The question is which thickness of a film with (100) faces brings the band gap of Al2CuAgTe4 (I-42m) to 1.40 eV, within 0.01 eV. It is answered with HSEsol in VASP. The structures used here come from an earlier relaxation with HSE06. The data set covers 6.1, 9.1, 12.1 and 15.2 Å and no other settings.

At 15.2 Å, the first run gives 1.25 eV. At the end setting of the first run, the value was too low. So the search can only move one way. 12.1 Å comes next, with a result of 1.34 eV.

This is closer, but not close enough. We go further, to 6.1 Å. The result is 1.40 eV. This is close enough to 1.40 eV. The search is complete.